Finding the strain along [111] under uniaxial stress that gives EuO (rock salt) a desired uniaxial stress

The question here is at which strain along [111] under uniaxial stress the uniaxial stress of EuO (rock salt) reaches -1.4 GPa, within 0.1 GPa. Calculations with PBE in VASP are used to answer it. Calculations are available only at the following settings: -1, -0.5, +0.5 and +1 %.

The search opens with a run at -0.5 %, which gives -0.7 GPa.

The value so far is too high. Since more stretching needs more tensile stress, the next setting to try is -1 %, which gives -1.4 GPa. Since this agrees with -1.4 GPa within the tolerance, the search is complete after two runs.